This section describes a search among 15 crystals of space group P3m1 for a minimum direct gap of 1.127 eV, within a tolerance of 0.070 eV. Each candidate was calculated in turn with PBE+D3 as implemented in CP2K. The following table lists the mean nearest-neighbour distance of each candidate, taken from earlier calculations.

```
candidate  mean nearest-neighbour distance (Å)
Al2GaP3                                  2.371
AlGaBP3                                  2.174
AlIn2AsP2                                2.488
Cd2TeSe                                  2.707
KLiSO                                    2.093
Zn3HgSe4                                 2.488
ZnCdTeSe                                 2.561
Al3AsP2                                  2.387
Sn3SeS5                                  2.630
Al4SbAs3                                 2.499
Al4TeSeS2                                2.448
Zn2CdTe3                                 2.681
MgZn2O3                                  1.997
Ga6AsP5                                  2.380
Zn2CdSe3                                 2.486
```

The choice is guided by earlier results for crystals of space group P3m1: those with a larger mean nearest-neighbour distance mostly have a smaller minimum direct gap.

The search begins with KLiSO. Its minimum direct gap is 0.527 eV.

This is below the target, so we turned to MgZn2O3, whose mean nearest-neighbour distance of 1.997 Å is smaller. Its result is 1.133 eV.

This crystal therefore meets the requirement, and no further candidates need to be calculated.